At which biaxial strain in the (110) plane does TiRu (CsCl type) have a density of 8.76 g/cm³? A deviation of up to 0.02 g/cm³ is accepted. The search uses PBEsol calculations run in the unnamed code. No runs can be made at settings other than -1.6, -0.8, 0, +0.8 and +1.6 %.

A first run at −1.6 % gives 8.92 g/cm³. The current value is too high. It is known that stretching a crystal usually lowers its density. The next setting is chosen on that basis. The run uses 0 %. It gives 8.75 g/cm³. The condition is fulfilled. No further runs are needed. Interpolating between the runs gives about −0.094 % for exactly 8.76 g/cm³.